Choosing the share of Nb replaced by Ta for a target mean nearest-neighbour distance in LiNbGeO5 (Pnma)

This section looks for the share of Nb replaced by Ta that brings the mean nearest-neighbour distance of LiNbGeO5 (Pnma) to 1.8222 Å within 0.0004 Å. Each run is a SevenNet-l3i5 calculation in SevenNet. Runs can only be done at the following settings: 0, 25, 50, 75 and 100 %.

The first setting is 50 %, which gives 1.8206 Å. We are below the target and do not yet know which way to go, so we also run at 75 %. That gives 1.8223 Å. This is within the tolerance of the target, so the search stops here.